The search varies the biaxial strain in the (0001) plane until the maximum zone-centre phonon frequency without LO shift of ZnTe (wurtzite) matches 177 cm⁻¹ within 1 cm⁻¹, using PBEsol in Quantum ESPRESSO. Runs are possible at -1.5, 0, +1.5 and +3 % only.

The search begins at +1.5 %, which yields 181 cm⁻¹.
The value is too high, and a single run gives no direction, so the next run uses +3 %. It yields 178 cm⁻¹.
With this result inside the tolerance, the search concludes after two runs.